The aim was a volume per atom of 21.941 Å³ for In4SeS5 (C2), with a tolerance of 0.004 Å³, reached by varying the strain along [100] under uniaxial stress. All runs were done in the unnamed code at the LDA level. Runs were available for -0.5, 0, +0.5 and +1 %, and only for these.

Starting at +0.5 %, the calculation returned 21.971 Å³. It is known that stretching a crystal usually gives it more volume. With the value too high, −0.5 % was chosen next and gave 21.914 Å³.

From the last two runs, a linear estimate placed the target near −0.03 %. Since 0 % was the closest available setting, it was used, giving 21.943 Å³. This lay close enough to 21.941 Å³, and the search was ended after three runs.

The table below lists each run described above, in chronological order.

```
strain (%),volume per atom (Å³)
0.5,21.971
-0.5,21.914
0,21.943
```